# The pressure required for a chosen lattice parameter a in Ta2Co3Mo3 (Amm2)

We wish to determine the pressure for which Ta2Co3Mo3 (Amm2) has a lattice parameter a of 4.3689 Å, allowing a tolerance of 0.0030 Å. Each trial is a calculation with PBE, carried out in VASP 6.6.1. Only the settings 0, 2.5, 5, 7.5 and 10 GPa may be used for runs. Intermediate values are not accessible.

Starting at 0 GPa, we obtain 4.3837 Å. We know from physics that pressure usually shortens the lattice parameters. With the present value too high, the appropriate next setting is 2.5 GPa, and the calculation there gives 4.3687 Å. This agrees with the target within the tolerance, and the search concludes. If the value is taken to vary linearly between the runs, the target of 4.3689 Å itself corresponds to about 2.47 GPa.